**Matching a required volume per atom within crystals that contain sodium**

Target: volume per atom of 24.5 Å³ (tolerance 0.8 Å³). Candidates: 12 crystals that contain sodium. Method: r2SCAN, GPAW, one candidate per run.

Each candidate is listed with its known mean atomic mass.

```
candidate,structure,mean atomic mass (u)
NaZnSb,P4/nmm,70.0
NaBiTe2,P4/mmm,121.8
KNa2SbS4,I-42m,41.9
NaZn3,Cu3Au type,54.8
Na2HgSnSe3S,Cm,79.3
NaTi2BiO6,C2/m,42.4
NaYS2,R-3m,44.0
NaAsF4,R-3m,29.0
Na2PdI2Br4,I4/mmm,80.6
Na2NiF6,Fm-3m,24.3
NaAlPt3,P6/mmm,127.0
CsNaHI,P4mm,71.0
```

For crystals that contain sodium, earlier results indicate that the volume per atom is mostly larger where the mean atomic mass is higher. Candidates are selected accordingly. The first candidate is NaYS2. Its volume per atom is 22.6 Å³. Since the value is below the target, NaZn3 is chosen for its higher mean atomic mass (54.8 u). Result: 17.2 Å³. NaZn3 does not follow the rule of thumb: its result lies further from the target. Mean atomic mass alone does not determine the outcome. Since the value is below the target, Na2PdI2Br4 is chosen for its higher mean atomic mass (80.6 u). Result: 32.6 Å³. Linear estimate from the last two results: mean atomic mass ≈ 67.0 u. Nearest remaining candidate: NaZnSb (70.0 u), result 24.2 Å³. The crystal sought has been found, after four runs.